Among 15 films with (001) faces, I looked for one with an ionisation energy of 8.855 eV, within 0.200 eV, calculating the ionisation energy with r2SCAN+D3(BJ)-ATM in the unnamed code for one candidate at a time. For each candidate, the band gap has been calculated previously and is given in the following table.

| candidate | crystal structure | film | band gap (eV) |
|---|---|---|---|
| ThGeO4(001) | I4_1/a | 14.3 Å | 4.547 |
| ScVO4(001) | I4_1/a | 7.9 Å | 2.765 |
| LaBiO4(001) | C2/c | 4.1 Å | 1.638 |
| TaAlO4(001) | C2/m | 12.3 Å | 4.407 |
| ZrSiO4(001) | – | 13 Å, O at the surface | 4.580 |
| Li2TiF6(001) | P4_2/mnm | 13.6 Å | 5.148 |
| Zr5Si5S4O16(001) | – | 13 Å, S at the surface | 1.680 |
| ScN(001) | rock salt | 20.3 Å | 0.289 |
| Cs2O(001) | Pnnm | 10.5 Å | 0.670 |
| LaScO3(001) | Pnma | 8.5 Å | 4.061 |
| Zr5Si5Se4O16(001) | – | 13 Å, Se at the surface | 0.698 |
| Mg4VO5(001) | I4/m | 4.2 Å | 0.266 |
| NbGaO4(001) | P2/c | 9.9 Å | 3.058 |
| YSc2N3(001) | Cmcm | 11.7 Å | 0.502 |
| Mg4Zn3O7(001) | C2/m | 13.4 Å | 2.247 |

In earlier results for films with (001) faces, the band gaps and ionisation energies mostly rise together, a larger band gap going with a higher ionisation energy. I used this when choosing among the candidates.

The first calculation, for Mg4VO5(001), gave 1.899 eV. The result being too low, the next candidate was Li2TiF6(001), which has a larger band gap (5.148 eV). It gave 8.805 eV. This is the crystal I was looking for, so the search ends here.